Which strain along [100] under uniaxial stress brings the mean nearest-neighbour distance of KMoS2 (P-1) to 2.5830 Å? We accept anything within 0.0005 Å. To find out, we run PBE in SIESTA. The catch is that runs exist for -2, -1, 0, +1 and +2 % and for nothing in between.

The first run is at 0 %. It gives 2.5783 Å. Right now we are too low. From physics, stretching a crystal usually moves its atoms apart. So the next run should use +1 %. That run gives 2.5808 Å. Use the last two points for a linear estimate. That gives about +1.9 %. The available setting nearest to it is +2 %, with 2.5833 Å. That is close enough to the target. The search took three runs.